The aim was to find the biaxial strain in the (110) plane at which the minimum direct gap of ZrO2 (I4_1/amd) reached 3.90 eV within 0.01 eV. This was determined from PBEsol calculations in the unnamed plane-wave code. The grid of settings comprised -3, -2, -1 and 0 % only.

The initial setting was -1 %, giving 4.05 eV. The result exceeded the target. With only one point available, the direction of change was unknown, and a further run at -3 % gave 3.91 eV. The result met the target of 3.90 eV within the tolerance, so no further runs were made.